## Screening of crystals of space group P6_3/mmc for elastic constant C12

Among 8 crystals of space group P6_3/mmc, a crystal with an elastic constant C12 of 36.7 GPa within 3.0 GPa is sought. The elastic constant C12 is obtained for one candidate after another from optB88-vdW calculations in SIESTA 5.4.2. Earlier calculations provide the mean nearest-neighbour distance for each candidate. These values are given in the following table.

| candidate | mean nearest-neighbour distance (Å) |
|---|---|
| WTe2 | 2.7695 |
| MoTe2 | 2.7666 |
| RbZnCl3 | 2.6929 |
| NaNbSe2 | 2.7293 |
| NaNbO2 | 2.2072 |
| GaP | 2.2812 |
| WSe2 | 2.5739 |
| BP | 1.8789 |

The selection relies on a trend seen in earlier results for crystals of space group P6_3/mmc: those with a larger mean nearest-neighbour distance mostly have a lower elastic constant C12. The search begins with NaNbO2. Its elastic constant C12 is calculated as 107.6 GPa. The result lies above the target, so WTe2 is taken next because of its larger mean nearest-neighbour distance of 2.7695 Å. It gives 38.3 GPa. The search concludes with WTe2, whose value of 38.3 GPa is within tolerance of the target of 36.7 GPa.